The search asks which of 12 crystals that contain gallium has a mean nearest-neighbour distance of 2.6873 Å, within 0.0300 Å. The mean nearest-neighbour distance is calculated with PET-OMAD-S in UPET, one candidate at a time. Before any calculation of the target property, the mean atomic mass of every candidate was already available, as listed below.

| candidate | structure | mean atomic mass (u) |
|---|---|---|
| AlGa4N5 | R3m | 38 |
| NbGa3 | I4/mmm | 76 |
| ScGa2N3 | I-4m2 | 38 |
| GaBAs2 | P-4m2 | 58 |
| GaCu2BS4 | I-4 | 42 |
| AlGaPN | P-6m2 | 35 |
| Li2Ga2Se3S | Cm | 53 |
| AlGaAu | half-Heusler | 98 |
| AlGa2As3 | Imm2 | 65 |
| Ga2CdSnSb4 | Cm | 107 |
| Zn4GaAuOs2 | R-3m | 114 |
| AlGaSbP | R3m | 62 |

Earlier results for crystals that contain gallium show that those with a higher mean atomic mass mostly have a larger mean nearest-neighbour distance, and this guided the choice of candidates. For GaBAs2, the first crystal tried, the result is 2.2082 Å. That result is too low, so the next candidate is a crystal with a higher mean atomic mass: Ga2CdSnSb4, whose mean atomic mass is 107 u. It gives 2.6854 Å. This crystal is therefore the one the search was looking for, found after two runs.